### Finding the share of Se replaced by S at which Bi2Se3 (R-3m) reaches a wanted band gap

This search targets a band gap of 0.160 eV (within 0.020 eV) for Bi2Se3 (R-3m), varying the share of Se replaced by S. All runs use PBE+D3(BJ) in the unnamed code. Runs can be performed at 0, 16.7, 50, 83.3 and 100 %, but not at any intermediate setting.

Starting at 16.7 %, we obtain 0.308 eV. This is too high, and one run does not show which way to go, so we try 0 %, which gives 0.167 eV. This matches the target of 0.160 eV within the tolerance, so the search ends.